The goal is to find the pressure that brings the lattice parameter a of InAg2 (P6_3/mmc) to 4.84 Å, with a tolerance of 0.01 Å. Each run is a PET-OMat-S calculation in UPET. In this exercise, calculations are limited to 0, 2.5, 5 and 10 GPa.

The first run, at 2.5 GPa, gives 4.79 Å.
So far the value is too low. Since pressure usually shortens the lattice parameters, the next run uses 0 GPa, which gives 4.84 Å.
The result is within the tolerance, and the search is finished after two runs.